At which biaxial strain in the (0001) plane does the volume per atom of Sc3InN4 (R-3m) reach 11.447 Å³, within 0.020 Å³? Calculations with PET-MAD-S 1.6 in UPET are used to find out. Runs can be done only at -0.8, 0, +0.8 and +1.6 %, and at no other settings.

The search opens with a run at 0 %. The result is 11.581 Å³.

So far the result is too high, and stretching a crystal usually gives it more volume. That points to -0.8 %, and the run there gives 11.437 Å³.

This result is within tolerance, and the search is done.